For Al2AsP (Cm), we look for the share of Al replaced by In at which the mean nearest-neighbour distance comes to 2.3910 Å, allowing a deviation of 0.0020 Å. Each run uses GFN1-xTB in tblite 0.8.0. Calculations are available only at the following settings: 0, 16.7, 50 and 100 %.

Starting at 0 %, the calculation yields 2.3855 Å.

Since the opening run sat at an end of the available settings and fell short of the target, the search can move in one direction only. The next candidate is 16.7 %, which yields 2.3912 Å.

This is within the tolerance, so the search ends.

An interpolated estimate for exactly 2.3910 Å is about 16.1 %.